The aim here is to find the biaxial strain in the (0001) plane at which CoAg (P3m1) attains a Fermi velocity of 4.605 ×10⁵ m/s, to within 0.009 ×10⁵ m/s. The answer comes from calculations with LDA, run in SIESTA. Relaxation of the crystal structures preceded these calculations and was carried out with PBEsol. Calculations are available only at the following settings: -1.5, -1, -0.5 and 0 %.

A first calculation at 0 % yields 4.437 ×10⁵ m/s. The search began at the very edge of the available settings, and that first result fell short. The next step was therefore -0.5 %, and it produced 4.503 ×10⁵ m/s.

Drawing a straight line through the last two points places the target near -1.27 %. The run is made at -1.5 %, the nearest possible setting, and returns 4.609 ×10⁵ m/s. The value is acceptably close to 4.605 ×10⁵ m/s, and no further runs are required.